Which pressure brings the density of states near the Fermi level of TlAuAsCl (P3m1) to 0.608 states/eV per atom, within 0.006 states/eV per atom? The answer is sought with LDA in GPAW 26.7.0. The structures used here had first been relaxed with rev-vdW-DF2. Calculations are available only at the following settings: 0, 1, 2, 3 and 4 GPa.

The search begins at 0 GPa, with a result of 0.562 states/eV per atom.
The opening run took the outermost setting and fell short of the target. This leaves a single direction open. Moving to 1 GPa gives 0.607 states/eV per atom.
The run at 1 GPa gives 0.607 states/eV per atom, which meets the target. That ends the search after two runs.